# Finding the share of Se replaced by Te that gives HgSe (zinc blende) the wanted maximum zone-centre vibration frequency

We want to find the share of Se replaced by Te at which HgSe (zinc blende) has a maximum zone-centre vibration frequency of 154.17 cm⁻¹, give or take 2.00 cm⁻¹. To find it, we run PBE in VASP. Runs exist for 0, 25, 50, 75 and 100 %. Those are the only settings we can pick from.

We start at 25 % and get 148.03 cm⁻¹. The result is too low. To find out which direction helps, we make a second run at 75 %, which comes out at 136.22 cm⁻¹. Since the step went the wrong way, the next run goes to the other side, at 0 %, and gives 153.53 cm⁻¹. This is close enough to the target of 154.17 cm⁻¹, and we can stop.

The table below gathers the runs we just walked through, listed in the order they were done.

\begin{tabular}{lr}
\hline
share replaced (\%) & max. vibration at Γ (cm⁻¹) \\
\hline
25 & 148.03 \\
75 & 136.22 \\
0 & 153.53 \\
\hline
\end{tabular}